For TiRu (CsCl type), we look for the pressure that brings the mean nearest-neighbour distance to 2.6555 Å, allowing a tolerance of 0.0009 Å. Each run is a calculation with PBE in Quantum ESPRESSO. The calculations are limited to a fixed set of settings, namely 0, 1.5, 3 and 4.5 GPa, and no values in between are available.

A first run at 0 GPa yields 2.6679 Å. The value so far is too high. Since pressure usually brings the atoms closer together, the next setting should lie on the side this indicates, and so we take 3 GPa, which gives 2.6556 Å. That lies within the tolerance of the target, so the search ends here.